**Selecting from crystals that contain sulfur by band gap**

The question is this. Which of 13 crystals that contain sulfur has a band gap of 2.2 eV, within 0.1 eV? The band gap is calculated for one candidate at a time, with PBE in GPAW with local orbitals. The crystal structures had been relaxed beforehand with PBEsol. The mean atomic mass requires no new calculation. The table shows it for every candidate.

| candidate | structure | mean atomic mass (u) |
|---|---|---|
| Zn4SeS3 | P3m1 | 54.6 |
| NbV2WS8 | Imm2 | 52.9 |
| Zn4SeS3 | P-43m | 54.6 |
| Mg3Cd3TeS5 | P3m1 | 58.2 |
| BeS | zinc blende | 20.5 |
| AlGaIn2S6 | R3 | 51.9 |
| ZnS | wurtzite | 48.7 |
| Pb2TeS | P3m1 | 143.5 |
| GaInS3 | R32 | 56.1 |
| WS3 | Imma | 70.0 |
| MgCu2SnS4 | I-4 | 49.8 |
| SnPb3TeSe2S | Fmm2 | 132.2 |
| FeAsS | P2_1/c | 54.3 |

For crystals that contain sulfur, earlier results indicate that the mean atomic mass and the band gap tend to move in opposite directions. This informs which candidate to try. We begin with WS3. The result is 0.0 eV. This is too low. The next candidate should have a lower mean atomic mass. We take BeS, with a mean atomic mass of 20.5 u. It gives 4.0 eV. The last two results define a straight line. It reaches the target at a mean atomic mass of about 42.8 u. Among those left, ZnS is closest, at 48.7 u, and gives 2.3 eV. This crystal meets the requirement, and the search ends.